Search among 12 crystals of space group I4mm for a formation energy of -2.21 eV/atom, tolerance 0.09 eV/atom. Method: PBE in SIESTA, one candidate per run. Candidates and their known mean atomic mass:

| candidate | mean atomic mass (u) |
|---|---|
| NaYZn6P5 | 50.7 |
| LaRhSi3 | 65.2 |
| KLi2AuO2 | 47.0 |
| Co3Ni2Cu2 | 60.2 |
| SrCaRuO4 | 41.8 |
| WSiGe | 94.9 |
| Ba4ICl3F4 | 71.5 |
| CaFe2AsP | 51.5 |
| HfInFe2Sb | 105.4 |
| TiNb2CN2 | 45.6 |
| BaInNi2Ge | 88.4 |
| LiLa3In4 | 110.4 |

Earlier results on crystals of space group I4mm are used here. In that group, the formation energy is mostly higher where the mean atomic mass is higher.

Run 1 is HfInFe2Sb. The formation energy comes out at 0.24 eV/atom. Too high. We choose NaYZn6P5, with a lower mean atomic mass of 50.7 u. It gives -0.31 eV/atom. Too high. Next is a crystal with a lower mean atomic mass: SrCaRuO4, at 41.8 u. It gives -2.21 eV/atom. That matches the target of -2.21 eV/atom. This is the crystal sought.